Task: find the strain along [111] under uniaxial stress at which the mean nearest-neighbour distance of Si7Ge (P-43m) reaches 2.3593 Å within 0.0020 Å, using PBE calculations in VASP 6.6.1. Runs can be made at -2, -1, 0, +1 and +2 % only.

Start at 0 %, which gives 2.3766 Å. The value is too high. Since stretching a crystal usually moves its atoms apart, the next setting is −2 %, which gives 2.3519 Å.

A linear estimate puts the target at about −1.4 %, so −1 % is next and gives 2.3639 Å. Between neighbouring settings −2 % and −1 % the result passes 2.3593 Å without coming within the tolerance. Best: −1 %, 2.3639 Å. Interpolated estimate: about −1.4 %.